### Worked example: which share of In replaced by Ga yields the wanted lattice parameter a for InSb (zinc blende)

Our target is a lattice parameter a of 6.4747 Å for InSb (zinc blende), with a tolerance of 0.0200 Å. The quantity to vary is the share of In replaced by Ga. Calculations are done with SevenNet-l3i5 in SevenNet 0.13.0. The allowed settings are 0, 25, 50, 75 and 100 %, and no others.

We begin at 0 %. The result is 6.6450 Å. The first setting lies at the end of the range. Its value is too high. So the search continues on the one side that is left, with 50 %. This gives 6.4220 Å. The target is enclosed by the runs at 0 % and 50 %. A run at 25 %, inside this range, gives 6.5351 Å. The settings 25 % and 50 % are neighbours. The target 6.4747 Å lies between their results. Neither result is within the tolerance, however. The closer of the two is 50 %, with 6.4220 Å. A straight line between the two results reaches the target at about 38 %.